Matching a wanted ionisation energy among films with (010) faces

To find which of 15 films with (010) faces reaches an ionisation energy of 5.48 eV, to within 0.10 eV, the candidates go through HSE06 calculations in VASP one at a time. All geometries had first been relaxed with PBE, a different method from the one used here.

The table shows the band gap for every candidate, taken from earlier calculations.

```
candidate       crystal structure                     film  band gap (eV)
Mg2ZnCdO4(010)                 Cm                    8.4 Å            3.1
MgSiN2(010)                Pna2_1                    6.5 Å            3.9
Ge5Te3SeS(010)                 Cm                    4.1 Å            1.4
SiGeO4(010)              P2_12_12                    7.0 Å            4.5
YSc2N3(010)                  Immm                    7.0 Å            1.2
Sb4Te3Se3(010)               C2/m                    8.3 Å            1.5
SnPbTeS(010)                   Cm                    6.6 Å            0.8
AlIn4As5(010)                  Cm                    8.6 Å            1.6
Sc2Se3(010)                  Pnma                    5.7 Å            2.2
Pb5TeS4(010)                 C2/m                    4.3 Å            2.2
AlBN2(010)                      –  10 Å, Al at the surface            3.2
Cd5Te3Se2(010)                 Cm                    9.1 Å            2.1
SrCO3(010)                   Pnma                   10.3 Å            5.2
Sc2BiN3(010)                 Immm                    7.2 Å            0.9
SnS(010)                     Pnma                    8.0 Å            1.6
```

Among films with (010) faces, a larger band gap has mostly gone with a higher ionisation energy in earlier results, and the search uses this to pick candidates. We begin with Cd5Te3Se2(010). Its ionisation energy comes out as 6.01 eV. The result lies above the target. We move to a crystal with a smaller band gap, Sb4Te3Se3(010) (1.5 eV), and get 5.32 eV. That is too low, so the next candidate should have a larger band gap: AlIn4As5(010), at 1.6 eV. It gives 5.43 eV. This is the crystal the search was looking for, found after three runs.